# Which of the films that contain beryllium has the wanted ionisation energy

The aim is to find, among 12 films that contain beryllium, a crystal whose ionisation energy is 5.3 eV, to within 0.1 eV. Candidates are calculated one after the other using PBEsol in GPAW. The mean nearest-neighbour distance of each candidate comes from earlier calculations and is collected in the following table.

```
candidate          crystal structure                     film  mean nearest-neighbour distance (Å)
BeSiP2(11-20)                      –   11 Å, P at the surface                                2.151
Mg4Be2Ge3(111)                     –  11 Å, Be at the surface                                2.682
BeSe(110)                zinc blende                    7.3 Å                                2.175
CaBe2As2(11-20)                P-3m1                    3.9 Å                                2.348
Be3Si3SbP5(11-20)                  –  11 Å, Sb at the surface                                2.172
BeGeAs2(11-20)                   R3m                    3.8 Å                                2.252
LiBeAs(100)                   P4/nmm                    7.5 Å                                2.347
BeGeAsP(11-20)                   R3m                    3.8 Å                                2.189
Zn2BeSeS2(010)                  Imm2                   22.2 Å                                2.189
Zn2BeS3(11-20)                  P3m1                    5.5 Å                                2.158
BeS(10-10)                  wurtzite                   14.8 Å                                2.062
ZnBeTeS(010)                      Cm                    9.7 Å                                2.225
```

For films that contain beryllium, earlier results point to a simple pattern: the mean nearest-neighbour distance and the ionisation energy tend to move in opposite directions. A larger mean nearest-neighbour distance mostly means a lower ionisation energy, and the choice follows from that. A first calculation for CaBe2As2(11-20) yields an ionisation energy of 4.5 eV. That is below the target. Next comes Zn2BeS3(11-20), with a smaller mean nearest-neighbour distance of 2.158 Å, and it gives 6.2 eV. Drawing a straight line through the two latest results, the target should lie near a mean nearest-neighbour distance of 2.259 Å. The closest remaining candidate is BeGeAs2(11-20) (2.252 Å), which yields 5.4 eV. That matches 5.3 eV within the tolerance, so this crystal is the one sought, found after three runs.